The volume per atom of AlCo (CsCl type) is to be brought to 11.155 Å³, within 0.030 Å³, by adjusting the pressure. All runs use PBEsol in ABINIT 10.8.3. The admissible settings are limited to 0, 2.5, 5 and 10 GPa.

A first calculation is made at 5 GPa, with the result 11.025 Å³. At this stage the result is too low. It is known that pressure lowers the volume per atom. The search therefore moves to 0 GPa, where the value is 11.299 Å³.

The straight line through the previous two results meets the target at about 2.6 GPa. Taking the nearest available setting, 2.5 GPa, the value obtained is 11.159 Å³. This meets the target within the tolerance. The search concludes after three runs.